**Crystals that contain tungsten: matching a target mean nearest-neighbour distance**

Target: a mean nearest-neighbour distance of 1.80 Å, within 0.03 Å. The candidates are 12 crystals that contain tungsten. Their mean nearest-neighbour distance is calculated one by one with r2SCAN in the unnamed code. Known values of the mean atomic mass for the candidates are these.

| candidate | structure | mean atomic mass (u) |
|---|---|---|
| Nb5Cr4W | P4/mmm | 85.6 |
| WSiO4 | I4_1md | 46.0 |
| VW2SiGe5 | Cm | 90.0 |
| W3Mo2 | I4/mmm | 148.7 |
| W2MoSn6 | C222 | 130.7 |
| W3Mo | P4/mmm | 161.9 |
| W2Mo | P-3m1 | 154.5 |
| TaAlWMo | F-43m | 121.9 |
| Hf3W3C5N | P31m | 96.8 |
| TiAlW | P-6m2 | 86.2 |
| TaW3O8 | P2/m | 71.7 |
| AlWSe4 | Cmmm | 87.8 |

Earlier results for crystals that contain tungsten show a trend. Those with a higher mean atomic mass mostly have a larger mean nearest-neighbour distance. This guides the choice. The rule applies only to crystals that contain tungsten. A first calculation for W2MoSn6 gives 2.90 Å. This lies above the target. The search moves to a lower mean atomic mass. The candidate is WSiO4 (46.0 u), and it gives 1.79 Å. It matches the target of 1.80 Å. The search stops after two runs.